### Screening films that contain arsenic by electron affinity

The target is an electron affinity of 3.746 eV, with a tolerance of 0.040 eV, among 14 films that contain arsenic. Each candidate is calculated separately with LDA in CP2K. Before these calculations, the structures had been relaxed with r2SCAN. Earlier calculations give the band gap for every candidate, listed below.

<table>
<tr><th>candidate</th><th>crystal structure</th><th>film</th><th>band gap (eV)</th></tr>
<tr><td>In5AsP3N(010)</td><td>Imm2</td><td>4.1 Å</td><td>0.4</td></tr>
<tr><td>AlInAs2(100)</td><td>Pmn2_1</td><td>8.3 Å</td><td>1.3</td></tr>
<tr><td>Al4SbAs3(010)</td><td>Cm</td><td>10.3 Å</td><td>0.7</td></tr>
<tr><td>Ga5As2P3(100)</td><td>C2</td><td>17.5 Å</td><td>1.0</td></tr>
<tr><td>Al2In3As5(11-20)</td><td>R3m</td><td>6.3 Å</td><td>0.5</td></tr>
<tr><td>FeAsSe(010)</td><td>P2_1/c</td><td>5.8 Å</td><td>0.1</td></tr>
<tr><td>ZnAsS(010)</td><td>Pnma</td><td>7.4 Å</td><td>0.3</td></tr>
<tr><td>In5As4P(100)</td><td>I-4m2</td><td>8.6 Å</td><td>0.8</td></tr>
<tr><td>Ga4CdAs4S(11-20)</td><td>R3m</td><td>8.0 Å</td><td>1.3</td></tr>
<tr><td>In3SbAsP(100)</td><td>Imm2</td><td>8.7 Å</td><td>0.5</td></tr>
<tr><td>In3SbAs2(100)</td><td>I-4m2</td><td>6.6 Å</td><td>0.2</td></tr>
<tr><td>Al3Ga2As5(11-20)</td><td>R3m</td><td>6.0 Å</td><td>0.3</td></tr>
<tr><td>AlGaInAs3(10-10)</td><td>P6_3mc</td><td>3.5 Å</td><td>1.5</td></tr>
<tr><td>Al2AsN(010)</td><td>Cm</td><td>5.4 Å</td><td>1.1</td></tr>
</table>

Among films that contain arsenic, a larger band gap has mostly gone with a smaller electron affinity in earlier results, so the next candidate is chosen accordingly.

First up is In5As4P(100). Its electron affinity comes out at 4.226 eV. That is too high, so the next pick has a larger band gap: AlInAs2(100), with 1.3 eV. It gives 4.023 eV. The last result lies above the target. Going to a larger band gap, the choice is AlGaInAs3(10-10) with 1.5 eV, giving 3.728 eV. That is within the tolerance, so this crystal is the one being looked for.